The target here is a volume per atom of 11.6 Å³ for GaAlN2 (P3m1), accepted within 0.1 Å³. Runs at different values of the share of Ga replaced by In are calculated with PBE+D3 in Quantum ESPRESSO until one meets it. Runs are available only at the following settings: 0, 33.3, 66.7 and 100 %.

Starting at 66.7 %, the calculation returns 12.3 Å³. The result lies above the target. With only one run, the direction is not yet known, so the next run is placed at 0 %. It gives 11.0 Å³. A linear estimate from the last two results places the target near 31 %. The next run is therefore at 33.3 %, the closest setting available, and it gives 11.6 Å³. With this result inside the tolerance, the workflow stops, having used three runs in total.